## The ionisation energy of films with (10-10) faces and the search for a match

There are 13 films with (10-10) faces to choose from. We want one with an ionisation energy of 4.75 eV, give or take 0.08 eV. Each candidate is calculated in turn with PBE in GPAW. The atom positions and cell shapes come from an earlier relaxation with PBEsol. The band gap of every candidate is already known from earlier calculations. Here they are.

```
candidate         crystal structure                     film  band gap (eV)
BN(10-10)                  wurtzite                    8.8 Å           3.76
SiO2(10-10)                  P3_121                   10.0 Å           4.02
Zn3Te2O(10-10)                    –   11 Å, O at the surface           0.67
Al6SeC3S2(10-10)                  –  10 Å, Al at the surface           1.57
Cd4TeSe3(10-10)                   –  15 Å, Te at the surface           0.65
BeO(10-10)                 wurtzite                    9.3 Å           6.47
CdSe(10-10)                wurtzite                   14.9 Å           1.07
GaN(10-10)                 wurtzite                    8.3 Å           1.71
AlGa2N3(10-10)                    –   8 Å, Al at the surface           1.87
ZnSe(10-10)                wurtzite                    6.9 Å           1.96
GaInS3(10-10)                   R32                    7.4 Å           1.49
Ga2InN3(10-10)                    –   8 Å, In at the surface           0.35
GaSb(10-10)                       –   8 Å, Sb at the surface           0.53
```

For films with (10-10) faces, earlier results point one way. When the band gap is larger, the ionisation energy is mostly higher too. That helps decide which candidate to try.

BeO(10-10) comes first. It gives 6.82 eV.

To bring the value down, we need a smaller band gap. ZnSe(10-10) has 1.96 eV and gives 5.67 eV.

That is too high. So the next crystal should have a smaller band gap. We pick Ga2InN3(10-10), with 0.35 eV. It gives 4.76 eV.

That is close enough to 4.75 eV. The search among the crystals ends here.